# Finding the share of Ti replaced by Sn that gives TiSeS (single layer) its wanted lattice parameter a

For TiSeS (single layer), we search for the share of Ti replaced by Sn that brings the lattice parameter a to 3.4556 Å, within 0.0200 Å. Each run uses rev-vdW-DF2 in CP2K 2026.2. Only the settings 0, 33.3, 66.7 and 100 % are available for a run, and the search stays within them.

The first run, at 66.7 %, gives 3.7342 Å. This is too high, and a single run does not show which way to go. A second run at 100 % gives 3.8056 Å. Since the value moves away from the target, the search continues on the other side at 33.3 % and finds 3.6088 Å. The last step goes the right way but not far enough, so we move on to 0 %. It gives 3.4618 Å. The search ends here, since the result matches 3.4556 Å within the tolerance.

The following table collects all the runs from this section in the order of calculation.

<table>
<tr><th>share replaced (%)</th><th>a (Å)</th></tr>
<tr><td>66.7</td><td>3.7342</td></tr>
<tr><td>100</td><td>3.8056</td></tr>
<tr><td>33.3</td><td>3.6088</td></tr>
<tr><td>0</td><td>3.4618</td></tr>
</table>